The question is which of 9 crystals of space group R-3 has a Debye temperature within 20.00 K of 457.86 K. Calculations with PET-OMAD-S in UPET 0.3.1 are made for one candidate after another.

The mean nearest-neighbour distance of each candidate is known from earlier calculations. The following table lists these values.

| candidate | mean nearest-neighbour distance (Å) |
|---|---|
| MgGeSe3 | 2.56 |
| CaMgGe2O6 | 1.94 |
| MgGeO3 | 1.90 |
| MgGeS3 | 2.41 |
| La2ZnNiSe6 | 2.55 |
| Pd2PtTe6 | 2.71 |
| CaMgSi2O6 | 1.85 |
| ZrCu2WO6 | 1.96 |
| CrW3O12 | 1.86 |

For crystals of space group R-3, earlier results link mean nearest-neighbour distance and Debye temperature. Those with a larger mean nearest-neighbour distance mostly have a lower Debye temperature. This relation guides the choice.

Beginning with MgGeS3, the calculated Debye temperature is 385.00 K. Since the result is too low, ZrCu2WO6 is chosen next for its smaller mean nearest-neighbour distance of 1.96 Å. It yields 464.85 K. With this result, the target of 457.86 K is met within the tolerance. The crystal sought has thus been found.